# Dependence of the volume per atom of GaN (wurtzite) on share of N replaced by As

For GaN (wurtzite), we seek the share of N replaced by As at which the volume per atom comes to 11.2 Å³ within 0.6 Å³, using r2SCAN calculations in VASP 6.6.1. Calculations are available only at 0, 16.7, 66.7, 83.3 and 100 %, so the answer must be chosen from these settings.

A first calculation at 66.7 % yields 18.2 Å³. With the value above the target and no slope available from one run, a second run is made at 16.7 %, giving 12.9 Å³. A linear estimate from the last two results puts the target at about 1 %, so the run is made at 0 %, the closest setting available, and gives 11.4 Å³. This agrees with the target of 11.2 Å³ within the tolerance, so the search ends after three runs.